This search targets a strain normal to the plane of 0.915 % (within 0.090 %) for AlGa2As2P (P3m1) by varying the biaxial strain in the (11-20) plane. All runs use LDA in CP2K 2026.2. I could only run calculations at -1.5, -0.75, +0.75 and +1.5 %, so the answer is restricted to these settings.

I start at -0.75 % and obtain 0.442 %.

At this point my result was too low. It is known that a crystal that is stretched in a plane usually gets thinner across it, so the next setting I chose was -1.5 %, and it yielded 0.917 %.

The result agrees with 0.915 % within the tolerance, which concluded the search. In total I made two runs.

Between the runs, interpolation gives about -1.497 % as the setting for exactly 0.915 %.